### A prescribed volume per atom for SnO2 (Pa-3) and the biaxial strain in the (111) plane required to reach it

The aim is to find the biaxial strain in the (111) plane that brings the volume per atom of SnO2 (Pa-3) to 11.692 Å³, within 0.030 Å³. This is done by a sequence of calculations with PBE in VASP 6.6.1. The settings open to calculation are restricted to -2, -1, 0, +1 and +2 %.

At 0 %, the first run yields 11.548 Å³.

Because the current result is too low and stretching a crystal usually gives it more volume, the search proceeds to +1 %. The value found there is 11.692 Å³.

This value lies within the tolerance of the target, so the search is concluded after two runs.